The task: find the biaxial strain in the (010) plane that gives Al2GaInO6 (Cm) a band gap of 5.05 eV, within 0.02 eV. We use PBE0@PBE in GPAW 26.7.0. A relaxation with PBEsol precedes these calculations and supplies the structures. Only the settings -1.5, -0.75, 0, +0.75 and +1.5 % are available for a run, and the search stays within them.

We start at 0 % and obtain 5.23 eV. The result lies above the target, and one run leaves the direction open. We therefore calculate at −1.5 % and find 5.39 eV. The last two runs, joined by a straight line, point to about +1.69 %. At +1.5 %, the nearest available setting, we find 5.05 eV. With this value inside the tolerance, no further run is needed.